Finding the biaxial strain in the (0001) plane that gives Hf3N2 (R-3m) the wanted strain normal to the plane

The aim is to locate the biaxial strain in the (0001) plane for which Hf3N2 (R-3m) has a strain normal to the plane of 0.633 %, accurate to 0.100 %, and unnamed-code calculations at the PBEsol level serve this purpose. Calculations are available only at -2, -1, +1 and +2 %, so the answer has to be drawn from these settings.

The opening run is made at +1 % and returns −0.661 %.

The result so far was too low, and since a crystal that is stretched in a plane usually gets thinner across it, the next run used −2 %, which gave 1.335 %.

Linear estimation from the two most recent results places the target near −0.9 %. The closest setting on offer is −1 %, where the result is 0.669 %.

The result is therefore close enough to the target, and the search concluded after three runs.